## Picking a candidate from crystals that contain oxygen with a given maximum zone-centre phonon frequency without LO shift

We have 16 crystals that contain oxygen and want the one whose maximum zone-centre phonon frequency without LO shift is 388.3 cm⁻¹, give or take 10.0 cm⁻¹. Each candidate is calculated separately with PET-OMat-S in UPET 0.3.1.

From earlier calculations we already know the mean nearest-neighbour distance of each candidate:

```
candidate,structure,mean nearest-neighbour distance (Å)
ZnIn2O4,spinel,2.1004
AlRuBi2O6,Fm-3m,2.0695
ZrHfV2O8,P422,1.9236
NiMoO4,Cmcm,1.8171
WMoO5,Pmma,1.9300
KHgCO3F,P-6m2,1.8138
BaSrMgReO6,F-43m,2.1423
Si3SnO8,Cmmm,1.8198
Sr2MnBiO6,Fm-3m,2.1700
ZrTiO4,C2/m,1.9234
TiNbV2O8,Cmmm,1.9829
BaSrHf2O6,Fm-3m,2.2579
HfNbO4,P2_12_12,2.0290
SrSb2O6,P-31m,2.0837
NaGdO2,I4_1/amd,2.3421
CdCo3O4,P3m1,2.0060
```

What helps in picking candidates is that, for crystals that contain oxygen, earlier results mostly pair a larger mean nearest-neighbour distance with a lower maximum zone-centre phonon frequency without LO shift.

The calculation for Si3SnO8, the first candidate, gives 865.6 cm⁻¹. Too high. A larger mean nearest-neighbour distance should help, so Sr2MnBiO6 is next, with a mean nearest-neighbour distance of 2.1700 Å, and it gives 535.9 cm⁻¹. A straight line through the last two results puts the target at a mean nearest-neighbour distance of about 2.3268 Å. Of the remaining candidates, NaGdO2 comes nearest (2.3421 Å), and it gives 391.4 cm⁻¹. NaGdO2 meets the target with 391.4 cm⁻¹, after three runs.